We looked among 13 crystals that contain cadmium for one whose formation energy came to −0.2028 eV/atom, within 0.0500 eV/atom, calculating one candidate after another with MACE-MPA-0 in MACE.

Earlier calculations had already given the mean nearest-neighbour distance of each candidate, as listed below.

| candidate | structure | mean nearest-neighbour distance (Å) |
|---|---|---|
| MnCdAsI | P3m1 | 2.81 |
| Zn2Cd4Se3S3 | P-3m1 | 2.73 |
| LiCd | R-3m | 3.00 |
| Mg2ZnCdSe4 | Pm | 2.56 |
| CaCdPb | P-62m | 3.12 |
| Zn2Cd2GeSn3O12 | R3 | 2.04 |
| ZnCdSnO3 | Pmm2 | 2.05 |
| Mg3Cd3Se5S | P31m | 2.59 |
| CsLuCdTe3 | Cmcm | 3.05 |
| Mg2Zn3CdS6 | P3m1 | 2.40 |
| CdSnO3 | Pca2_1 | 2.12 |
| Cd3P2 | Ia-3 | 2.59 |
| CsNaCd8As6 | Pmmm | 2.90 |

For crystals that contain cadmium, earlier results suggested that a larger mean nearest-neighbour distance usually meant a higher formation energy, so the search followed that lead.

Zn2Cd2GeSn3O12 was calculated first. Its formation energy came to −1.6138 eV/atom. That was too low, so the next candidate had a larger mean nearest-neighbour distance: LiCd, with 3.00 Å. It gave −0.1679 eV/atom. This crystal met the target, and the search ended there.